**Screening crystals that contain zinc for a target formation energy**

Which of 13 crystals that contain zinc reaches a formation energy of −0.662 eV/atom, within 0.090 eV/atom? We compute candidates one by one using optB88-vdW in SIESTA.

For each candidate, the mean nearest-neighbour distance is already known from earlier calculations. The table collects these values.

| candidate | mean nearest-neighbour distance (Å) |
|---|---|
| Zn2HgSe2S (I-4m2) | 2.4484 |
| ZnSiO3 (R-3) | 1.8343 |
| Zn2PbO4 (Cmmm) | 2.0073 |
| Zn2InPN4 (I-4) | 1.8460 |
| ZnIn4CdO8 (F-43m) | 2.1599 |
| MgZnHF3 (Cmcm) | 1.8576 |
| ZnSiP2 (I-42d) | 2.3173 |
| MgZnO2 (Cm) | 1.9921 |
| LiScZn4Ge4 (P4mm) | 2.5901 |
| ZnCd3O4 (Pm-3m) | 2.3256 |
| ZnBeSe2 (P3m1) | 2.3123 |
| Zn3CdO4 (Pm-3m) | 2.2226 |
| Sc4ZnCdO8 (F-43m) | 2.0973 |

Among crystals that contain zinc, a larger mean nearest-neighbour distance mostly goes with a higher formation energy, according to earlier results. The search uses this to pick candidates.

MgZnHF3 goes first, with a formation energy of −2.550 eV/atom. That is too low, so we move to a crystal with a larger mean nearest-neighbour distance: ZnCd3O4, at 2.3256 Å. It gives −1.460 eV/atom. Since the value is too low, we try LiScZn4Ge4, which has a larger mean nearest-neighbour distance (2.5901 Å). Result: −0.095 eV/atom. The linear estimate from the last two results points to a mean nearest-neighbour distance near 2.4802 Å. The closest remaining candidate is Zn2HgSe2S, at 2.4484 Å. Result: −0.659 eV/atom. This is the crystal we want, and the search ends.